# Finding the biaxial strain in the (001) plane that gives Zn2SeS (P-4m2) the wanted density

For Zn2SeS (P-4m2), we search for the biaxial strain in the (001) plane that gives a density of 5.03 g/cm³ within 0.01 g/cm³, calculating each setting with PET-OMAD-S+D3(BJ) in UPET 0.3.1. Keep in mind that calculations are available only at -3, -2, -1 and 0 %, so the answer has to be one of these settings.

A first run at −3 % gives 5.11 g/cm³. So far the result is too high. Recall that stretching a crystal usually lowers its density. Following that, we try −1 % next and obtain 5.03 g/cm³. The target is met within the tolerance, and the search is complete.